For SrHfAl2O6 (R32), the task is to tune the pressure until the density is 6.61 g/cm³ to within 0.01 g/cm³. The calculations were done with PBE in SIESTA. We can only run at 0, 1.5, 3 and 4.5 GPa, which means the closest match among those is the best we can report.

The first setting tried is 3 GPa, which gives 6.67 g/cm³.

The value so far is too high. Since pressure raises the density, the next setting to try is 0 GPa, which gave 6.56 g/cm³.

Going by a straight line through the previous two points, the target should be near 1.4 GPa. At 1.5 GPa, the nearest setting on offer, the result is 6.61 g/cm³.

That sits within the tolerance of the target, so no further runs are needed. Total: three runs.